### Al3GaO6 (R3): finding the share of Al replaced by In that gives the wanted band gap

At which share of Al replaced by In does the band gap of Al3GaO6 (R3) come to 3.870 eV, within 0.200 eV? We run HSE06@PBE calculations in GPAW to find out. All structures have already been relaxed with PBEsol, and we use them as they are. At present the workflow accepts just the settings 0, 33.3, 66.7 and 100 %.

Our first run uses 100 % and returns 2.897 eV. At the outermost setting the first run gives a value that is too low. The remaining candidates all lie on one side, and the next run, with 33.3 %, gives 4.903 eV. A straight line through the last two runs reaches the target at about 68 %. The nearest available setting is 66.7 %, and it gives 3.751 eV. This lies within the tolerance, and the search closes after three runs.

For reference, the table below gives each run described so far, in the order of execution.

```
share replaced (%)  band gap (eV)
100                         2.897
33.3                        4.903
66.7                        3.751
```